# Matching a wanted maximum zone-centre phonon frequency without LO shift across crystals of space group R-3m

Calculations with PET-OMat-S in UPET, one candidate at a time, look for a maximum zone-centre phonon frequency without LO shift of 383.6 cm⁻¹ within 10.0 cm⁻¹ among 14 crystals of space group R-3m. Known volumes per atom of the candidates, taken from earlier calculations, are listed below.

| candidate | volume per atom (Å³) |
|---|---|
| TiTa2Nb2N5 | 10.7 |
| CuSbS2 | 19.0 |
| CdPb3S4 | 25.4 |
| GdInN2 | 14.3 |
| MnIn2FeCu4 | 14.6 |
| Sn2SeS | 26.4 |
| LuOF | 12.4 |
| LaOF | 16.1 |
| Fe2PI | 16.3 |
| FeCo2Ni | 11.0 |
| Ca3Gd2Mg3 | 32.3 |
| HfCr4C5 | 9.2 |
| AlCo3SnS2 | 14.7 |
| FeCuSi4 | 13.6 |

In earlier results for crystals of space group R-3m, volumes per atom and maximum zone-centre phonon frequencies without LO shift mostly move in opposite directions: a larger volume per atom usually means a lower maximum zone-centre phonon frequency without LO shift. This guides the choice.

Sn2SeS first. Its maximum zone-centre phonon frequency without LO shift comes out as 169.6 cm⁻¹.

Since the result falls short, the next pick has a smaller volume per atom: Fe2PI at 16.3 Å³, yielding 385.3 cm⁻¹.

Match found after two runs: this crystal meets 383.6 cm⁻¹ within tolerance.